Which of 12 point defects in crystals that contain sulfur has a change in volume per atom of 1.801 %, within 0.200 %? We calculate the change in volume per atom one candidate at a time with PBE+D3(BJ) in the unnamed plane-wave code. The candidates and their distances to the site's neighbours, known from earlier calculations, appear in the table.

```
candidate	crystal structure	defect	mean distance to neighbours (Å)
HfSnS4	P-3m1	25% Al	2.45
Pt3SnSe6S2	P3m1	As-doped, cell of 48 atoms	2.52
W4Se5S3	Cm	As-doped, cell of 24 atoms	2.55
BiSb3Te3S3	R3m	16.7% P	2.68
MoSeS	R3m	Br-doped, −3% biaxial strain in the (0001) plane, cell of 36 atoms	2.57
Hf2Te2SeS	Cm	P-doped, cell of 24 atoms	2.52
ZrHfS4	P2/m	Cl-doped, +2% biaxial strain in the (100) plane, cell of 24 atoms	2.73
Ge2Se3S	P3m1	P-doped, cell of 24 atoms	2.43
W4SeS7	P3m1	Sb-doped, cell of 48 atoms	2.78
Zr2TeS3	P3m1	Cl-doped, +3% biaxial strain in the (0001) plane, cell of 24 atoms	2.80
ZrTiSe2S2	P3m1	P-doped, cell of 36 atoms	2.58
TaSnSe2S2	Pm	As-doped, cell of 24 atoms	2.69
```

Earlier results for point defects in crystals that contain sulfur show that those with a larger distance to the site's neighbours mostly have a larger change in volume per atom, and this guides the choice.

We start with P-doped Ge2Se3S, which gives -1.073 %. To bring the value up, we take As-doped TaSnSe2S2, a crystal with a larger distance to the site's neighbours of 2.69 Å. The result is 0.354 %. We are below the target and move to a larger distance to the site's neighbours: Cl-doped Zr2TeS3, at 2.80 Å, yields 1.716 %. This crystal is the one the search looks for, so it ends here.